# Ga2O3 (R-3c): finding the share of Ga replaced by In that gives the wanted band gap

At what share of Ga replaced by In does the band gap of Ga2O3 (R-3c) come to 1.612 eV within 0.080 eV? I determined this with PBE calculations in CP2K. The available runs cover 0, 25, 50, 75 and 100 % and nothing in between.

Starting at 50 %, I obtain 1.430 eV. The result lies below the target. I do not yet know which way to go, so I try 100 %, which gives 0.907 eV. By a linear estimate from the last two runs, the target lies near 33 %. I run the closest available setting, 25 %, and get 1.816 eV. I found no setting that works. 25 % and 50 % are neighbouring settings, and the target of 1.612 eV lies between their results, but neither result is within the tolerance. The closer one is 50 %, at 1.430 eV. A straight line between the two results reaches the target at about 38 %.